We want the minimum direct gap of PbTiO3 (P4mm) to come to 3.71 eV, within 0.02 eV, by changing the strain along [001] under uniaxial stress. Calculations with G0W0@PBE in VASP show when it does. Before these calculations, the structures had been relaxed with a different method, PBEsol. Only the settings -3.6, -2.4, -1.2 and 0 % are available for runs.

A first run at 0 % gives 3.90 eV. The first result, taken at an end of the range, was too high. That leaves settings on one side only, so we go on with −1.2 %, which yields 3.79 eV.

A linear estimate from the last two runs points to about −2.1 %, so we run at −2.4 %, the closest setting, and get 3.71 eV. The result is within the tolerance, so no more runs are needed. The search took three runs.